# Finding a crystal with a given elastic constant C44 among crystals that contain lanthanum

Calculations with SevenNet-0 (SevenNet) were run on one candidate after the other to find which of 14 crystals that contain lanthanum has an elastic constant C44 of 28 GPa, with a tolerance of 3 GPa. Earlier calculations provide the formation energy of each candidate, as given in the table below.

```
candidate          structure  formation energy (eV/atom)
LaYGa2O6               P-3m1                     -2.6820
LaAgO2                  R-3m                     -2.2379
LaAgTe2                 R-3m                     -0.9678
Ca2LaSiP                P4mm                     -0.3360
La3AlO6                  R-3                     -3.2961
La2AlInO6                R-3                     -2.8987
LaZnGa                 P-6m2                     -0.5582
NaLaTi2O6             P4/mmm                     -3.0777
LaSc2AlO6              P-3m1                     -3.1120
LaLuCO                   R3m                     -1.6593
LaScO3      cubic perovskite                     -3.3790
LaLuGa2O6             P4/mmm                     -2.5098
LaScAlBiO6                R3                     -2.7019
Sr3LaSi8                 R32                     -0.4248
```

Earlier results for crystals that contain lanthanum show that those with a higher formation energy mostly have a lower elastic constant C44. This trend guided the choice of candidates.

1. Calculation starts with La3AlO6, which gives 33 GPa.
2. As the value is above the target, NaLaTi2O6 is chosen next for its higher formation energy of -3.0777 eV/atom, and it gives 73 GPa.
3. The result for NaLaTi2O6 moved away from the target, contrary to the rule of thumb, so the formation energy is evidently not all that counts. As the value is above the target, LaLuCO is chosen next for its higher formation energy of -1.6593 eV/atom, and it gives 28 GPa.

Hence this crystal is the one being looked for, and no further candidates need to be examined.